We want to find the share of Si replaced by Ga at which Ti3IrSi4 (Pm) has a lattice parameter b of 3.76 Å, allowing 0.01 Å either way. Each run is a calculation with r2SCAN in VASP 6.6.1. Runs are available at 0, 6.25, 12.5 and 25 % and at no other settings.

A first calculation at 12.5 % yields 3.81 Å. Since the value is too high and one run gives no direction, we probe at 0 %. This gives 3.76 Å. This result is close enough to the target, so the search stops after two runs.